To find which of 10 crystals of space group Cm reaches a band gap of 1.9 eV within 0.1 eV, the candidates are calculated one after another with GPAW at the HSE06@PBE level. The geometries entering these calculations stem from an earlier relaxation with PBE.

The following table records the mean atomic mass, already known for every candidate.

```
candidate      mean atomic mass (u)
GeSnS2                           64
Al4Si2GeSnO14                    26
Al2Ga2SbAs3                      67
Ca2Mg4Bi3P                       84
AlGaIn4As2P4                     69
Y2In3BP6                         60
Mg6Te3Se2S                       60
Al3Ga2As3P2                      51
AlGa3In2N6                       46
MgCd2O3                          50
```

Since earlier results for crystals of space group Cm show that those with a higher mean atomic mass mostly have a smaller band gap, the mean atomic mass of each candidate offered a guide to where its band gap would lie.

1. The first calculation, for GeSnS2, returns 0.3 eV.
2. As the result falls short of the target, the search turns to a crystal with a lower mean atomic mass, namely AlGa3In2N6 (46 u), and obtains 2.1 eV.
3. On a linear estimate from the two latest results, the target corresponds to a mean atomic mass of roughly 48 u, so MgCd2O3 (50 u), the closest of those left, is calculated next and yields 1.9 eV.

The crystal thus satisfies the requirement, and the search concluded after three runs.